The task is to find a formation energy of −0.68 eV/atom, within 0.08 eV/atom, among 14 crystals of space group P4mm. Candidates are calculated one at a time using r2SCAN in GPAW 26.7.0. We start from the mean atomic mass of each candidate, already available and shown below.

```
candidate   mean atomic mass (u)
GaTlTeSe                  120.17
Zr2TaWN2                   95.88
WMoO6                      46.97
GaAgTeSe                   96.04
TaWSi2Ge2                  94.37
Nb2CrMoN2                  60.30
Ti2TaWN2                   81.42
TaAlNiRu                   91.92
Al5CoNi3Cu                 43.35
InAg                      111.34
Al5Ni3CuIr                 56.68
SnPbCl2F2                  72.47
Hf2TaWN2                  124.96
YCd2PC                     71.34
```

For crystals of space group P4mm, earlier results link a higher mean atomic mass to a higher formation energy in most cases. Candidates are picked with this in mind. The first result, for TaWSi2Ge2, is −0.16 eV/atom. Since the value is above the target, we turn to SnPbCl2F2, with a lower mean atomic mass of 72.47 u. It returns −1.88 eV/atom. The straight line through the last two results reaches the target at a mean atomic mass of about 87.75 u. Next is TaAlNiRu, whose mean atomic mass of 91.92 u is nearest, and the result is −0.47 eV/atom. To bring the value down, the next candidate has a lower mean atomic mass. This is Ti2TaWN2 at 81.42 u, giving −0.61 eV/atom. This is within the tolerance, so this crystal is the one sought.